Exercise: tuning the volume per atom of Si3N4 (I-43d) through the share of Si replaced by Ge

The volume per atom of Si3N4 (I-43d) depends on the share of Si replaced by Ge. We look for the share of Si replaced by Ge at which it equals 11.01 Å³, within 0.10 Å³. All runs use MACE-MPA-0 in MACE. The calculations are limited to the settings 0, 16.7, 66.7, 83.3 and 100 %.

We begin at 83.3 %. The result is 11.43 Å³. We are above the target. To find the direction, we make a second run at 66.7 %. It yields 11.07 Å³. The result agrees with the target 11.01 Å³ within the tolerance. We stop after two runs.